# Matching a required band gap within a set of crystals that contain indium

Which of 12 crystals that contain indium has a band gap of 2.45 eV, within 0.07 eV? The band gap is calculated with MS2 in GPAW 26.7.0, one candidate at a time. Geometries: taken from a prior relaxation with PBEsol. Each candidate's mean atomic mass, known beforehand, is listed below.

```
candidate       structure  mean atomic mass (u)
In2CdO4              Imma                    58
InAs          zinc blende                    95
InCl                 Cmcm                    75
In3SbAs2            I-4m2                   103
AlGaInAs3            P3m1                    73
In2AsP               R-3m                    84
GaInN2              P-4m2                    53
In2Te3               Imm2                   122
NbInO4               Cmmm                    45
Ga3InAs2N2             Pm                    63
ScInN2                 Pm                    47
Al2In3BSb3P3         P31m                    72
```

Guide for the search: among crystals that contain indium, the mean atomic mass and the band gap have mostly moved in opposite directions in earlier results, a higher mean atomic mass going with a smaller band gap.

Run 1: Ga3InAs2N2, with a band gap of 0.00 eV. Since the last result is too low, tried NbInO4 (a lower mean atomic mass, 45 u) and got 2.42 eV. This is the crystal sought (target 2.45 eV). Search stopped after two runs.